## Search over strain along [11-20] under uniaxial stress for a chosen density of states near the Fermi level in NdIr3B2 (P6/mmm)

Runs with PBEsol in VASP 6.6.1 are used to find the strain along [11-20] under uniaxial stress at which NdIr3B2 (P6/mmm) has a density of states near the Fermi level of 1.315 states/eV per atom, to within 0.003 states/eV per atom. Calculations are available only at the following settings: -2.4, 0, +1.2 and +2.4 %.

Starting at 0 %, the result is 1.336 states/eV per atom. This is too high, and one run does not show which way to move, so a second run is made at +1.2 %. It gives 1.325 states/eV per atom. On a straight line through the two latest runs, the target falls at about +2.3 %. At +2.4 %, the nearest setting, the value is 1.317 states/eV per atom. As this falls within the tolerance, the search is complete.